We need the pressure that brings the minimum direct gap of SnF4 (C2/c) to 6.76 eV, within 0.01 eV. Runs are made with HISS in the unnamed code. Geometry relaxation was done with a different method, HSE06+D3, before these calculations. We can run at 0, 1, 2, 3 and 4 GPa and at no other setting.

The first run is at 0 GPa. It gives 6.68 eV. Run one was made at an extreme setting and came out too low. That leaves settings on one side only. 1 GPa is next, with a result of 6.72 eV. A linear estimate puts the target near 2.0 GPa. The run at 2 GPa, the nearest available, gives 6.76 eV. The result is close enough to 6.76 eV. The search ends here, after three runs.

The table gives every run described above, in order of execution.

\begin{tabular}{lr}
\hline
pressure (GPa) & minimum direct gap (eV) \\
\hline
0 & 6.68 \\
1 & 6.72 \\
2 & 6.76 \\
\hline
\end{tabular}